### Search among crystals that contain gallium for a given maximum zone-centre phonon frequency without LO shift

The target was a maximum zone-centre phonon frequency without LO shift of 339.64 cm⁻¹, within 6.00 cm⁻¹, among 14 crystals that contain gallium. Each candidate was calculated separately with PBEsol+D3(BJ) in SIESTA.

Before the search, the mean nearest-neighbour distance of each candidate was known from earlier calculations. The values were these.

| candidate | structure | mean nearest-neighbour distance (Å) |
|---|---|---|
| GaInSbAs | Pmm2 | 2.573 |
| GaInS2 | R3m | 2.433 |
| Ga4SbAsP2 | R3m | 2.399 |
| Ga2AsP | R3m | 2.374 |
| GaHgSbSe | R3m | 2.536 |
| GaSe | P6_3/mmc | 2.449 |
| Ga2SeS | R3m | 2.401 |
| Al2GaSb2As | P3m1 | 2.547 |
| GaSb | wurtzite | 2.630 |
| GaAs | zinc blende | 2.443 |
| LiGaO2 | P4/mmm | 1.910 |
| GaP | wurtzite | 2.347 |
| GaHgSbS | R3m | 2.449 |
| GaP | zinc blende | 2.349 |

For crystals that contain gallium, earlier results showed that the maximum zone-centre phonon frequency without LO shift was mostly lower where the mean nearest-neighbour distance was larger. The search made use of this.

The first candidate was GaHgSbSe, with a maximum zone-centre phonon frequency without LO shift of 245.58 cm⁻¹. Since the value was below the target, the search moved to a smaller mean nearest-neighbour distance with Ga4SbAsP2, at 2.399 Å, which gave 372.64 cm⁻¹. A linear estimate through the last two results suggested a mean nearest-neighbour distance near 2.435 Å. The nearest remaining candidate, GaInS2 at 2.433 Å, yielded 338.51 cm⁻¹. The result matched the target of 339.64 cm⁻¹ within the tolerance, so this crystal was the one sought.